### Finding a target maximum zone-centre phonon frequency without LO shift among crystals that contain titanium

Among 11 crystals that contain titanium, the search looks for one with a maximum zone-centre phonon frequency without LO shift of 273 cm⁻¹ (within 20 cm⁻¹). Each candidate is calculated separately with PET-MAD-S 1.6 in UPET.

For each candidate, the volume per atom is already known from previous calculations. These values are listed below.

| candidate | structure | volume per atom (Å³) |
|---|---|---|
| Ti4V3MoN4 | Pmm2 | 11.7 |
| Ti2CN | P-3m1 | 9.8 |
| Ti3PtSi4 | P2_1/m | 14.8 |
| TiRuC | P-62m | 11.0 |
| TiAl3N4 | P-43m | 10.9 |
| ZrHfTiN3 | P3m1 | 11.1 |
| Ti3Al | P6_3/mmc | 16.7 |
| TiMo3 | Immm | 15.8 |
| TiTaC2 | P4/mmm | 10.7 |
| TiTaNb5Ru7 | Amm2 | 15.7 |
| TiTaRe2 | P2/m | 15.7 |

Among crystals that contain titanium, earlier results suggest that the maximum zone-centre phonon frequency without LO shift mostly falls as the volume per atom rises. The search uses this to choose the next candidate.

For the first candidate, ZrHfTiN3, the calculation gives 540 cm⁻¹.

The last result is too high, so a crystal with a larger volume per atom is next: Ti3PtSi4, whose volume per atom is 14.8 Å³. It gives 433 cm⁻¹.

Too high, so the next choice is TiMo3, whose volume per atom is larger (15.8 Å³). The result is 283 cm⁻¹.

This crystal meets the target of 273 cm⁻¹, which ends the search.